## Finding the pressure at which V (bcc) reaches a target lattice parameter a

To locate the pressure at which V (bcc) attains a lattice parameter a of 2.91 Å within 0.01 Å, we performed PBEsol calculations in VASP at several settings. The setup permits computations at 0, 3, 6 and 12 GPa, and no further settings are included in the series.

A first calculation at 0 GPa gives a value of 2.96 Å. As the current result is too high and pressure usually shortens the lattice parameters, the search continues on the side this indicates, with 6 GPa. That run gives 2.93 Å. Drawing a straight line through the two most recent results, we estimate that the target is reached near 10.0 GPa. We therefore run at 12 GPa, the closest available setting, and obtain 2.91 Å. With this value inside the tolerance, the search is complete after three runs.